**Finding the biaxial strain in its plane at which BiSb3Te3S3 (single layer) reaches a target film height**

Task: find the biaxial strain in its plane that gave BiSb3Te3S3 (single layer) a film height of 7.069 Å, to within 0.020 Å. The calculations were done with PBE in GPAW. The available settings were 0, +1.5, +3 and +6 %, and no calculations were made between or beyond them.

The first run, at 0 %, gave 7.181 Å. With the first run at the end of the available range and its result too high, every remaining candidate lay on one side. We took +1.5 % next and obtained 7.059 Å. This fell within the tolerance, so the search was complete after two runs. Interpolated between the runs, the value of 7.069 Å itself corresponded to about +1.38 %.